# Finding the strain along [1-100] under uniaxial stress that gives ScAlInN3 (P3m1) a chosen minimum direct gap

We want the strain along [1-100] under uniaxial stress that brings the minimum direct gap of ScAlInN3 (P3m1) to 2.033 eV, to within 0.020 eV. Calculations with LDA in VASP are used to find it. Only the settings -4.5, -3, -1.5 and 0 % can be used for runs.

The search begins with a run at -4.5 %, which gives 1.803 eV. The first run used the setting at one end of the available range, and its result was too low. That leaves only the settings on one side, so the workflow moves on to -3 %, which gives 1.928 eV. Drawing a straight line through the last two results, we expect the target near -1.7 %. We run the closest available setting, -1.5 %, and get 2.041 eV. Since this is close enough to 2.033 eV, within the tolerance, no further runs are needed. The search took three runs in total.